## Screening crystals of two elements for a target minimum optical phonon frequency

The task is to identify, among 11 crystals of two elements, a crystal whose minimum optical phonon frequency equals 222.8 cm⁻¹ within 7.0 cm⁻¹. Calculations are performed with PBEsol in VASP for one candidate at a time. The table below gives, for each candidate, the volume per atom obtained in earlier calculations.

| candidate | structure | volume per atom (Å³) |
|---|---|---|
| AlN | R3m | 10.5 |
| MoB4 | Immm | 8.4 |
| AlPt2 | I4/mmm | 14.4 |
| NiGe | Pnma | 13.1 |
| Pd3Mo | I4/mmm | 14.5 |
| NiB | Cmcm | 7.8 |
| RuSi | WC type | 13.1 |
| GeN2 | Pa-3 | 8.6 |
| V2C | CdI2 type | 10.6 |
| Si5C3 | P-43m | 12.5 |
| AgRu | WC type | 14.9 |

For crystals of two elements, earlier results indicate that a larger volume per atom mostly comes with a lower minimum optical phonon frequency, so the next candidate is picked accordingly.

We begin with AgRu, and the calculation gives 90.3 cm⁻¹. Because the last result is too low, we move to V2C, whose volume per atom of 10.6 Å³ is smaller. The calculation yields 226.2 cm⁻¹. The crystal therefore matches the target within the tolerance and is the one the search was looking for.